Which of the crystals of space group P-3m1 that contain fluorine reaches a target band gap

This brief searches 12 crystals of space group P-3m1 that contain fluorine for one whose band gap is 2.40 eV, to within 0.30 eV. Each candidate is calculated in turn with r2SCAN, using VASP. Below, the mean nearest-neighbour distance of each candidate is given as found in earlier calculations.

```
candidate  mean nearest-neighbour distance (Å)
K2TiF6                                  2.0772
Ag8O3F                                  2.3222
Ca2PF                                   2.7965
Cs2ZrF6                                 2.2589
Cs2PtF6                                 2.2193
KAgF2                                   2.5349
Rb2TiF6                                 2.1148
RbKZrF6                                 2.1927
CsRbZrF6                                2.2369
Cd2HgF6                                 2.3382
Ca2NF                                   2.4447
LuF3                                    2.2130
```

The choice here is guided by earlier results for crystals of space group P-3m1 that contain fluorine: a larger mean nearest-neighbour distance mostly comes with a smaller band gap.

Calculating Cs2PtF6 first gives a band gap of 3.12 eV. The result lies above the target. The next candidate therefore has a larger mean nearest-neighbour distance: Cs2ZrF6, at 2.2589 Å, which gives 7.63 eV. For Cs2ZrF6, the result moved away from the target. This shows that the mean nearest-neighbour distance is not the whole story. The search goes on from here. To bring the value down, the search moves to a larger mean nearest-neighbour distance. With 2.7965 Å, Ca2PF is chosen, and it gives 0.72 eV. The value falls short of the target, so the next choice is KAgF2, whose mean nearest-neighbour distance is smaller at 2.5349 Å. Its result is 2.21 eV. This crystal meets the target within the tolerance, which ends the search after four runs.